To find which of 13 crystals of three elements reaches a mean nearest-neighbour distance of 1.761 Å (within 0.060 Å), candidates were run one by one with PBE in GPAW. Listed below is the mean atomic mass of each candidate, known in advance.

```
candidate,mean atomic mass (u)
ZnGa2S4 (Aem2),47.6
Ta2MoSi6 (C222),69.6
AlCuO2 (R3m),30.6
Si3GeC6 (Cm),22.9
TiTaC (R3m),80.3
CsSnI3 (cubic perovskite),126.5
GaCu2Ag (F-43m),76.2
Cs4PbI6 (R-3c),136.4
SiSnS4 (I-4),45.8
ZrNbC (P3m1),65.4
TaSiGe (P3_212),93.9
SrCaF4 (P4/mmm),33.9
TaNbN2 (Amm2),75.5
```

Among crystals of three elements, a higher mean atomic mass has mostly gone with a larger mean nearest-neighbour distance in earlier results, and the search uses this as a guide.

A first calculation for SrCaF4 returns 2.440 Å. Too high. Moving to a lower mean atomic mass, the next candidate is Si3GeC6 (22.9 u), which gives 1.721 Å. This is the crystal the search was looking for, so it ends here.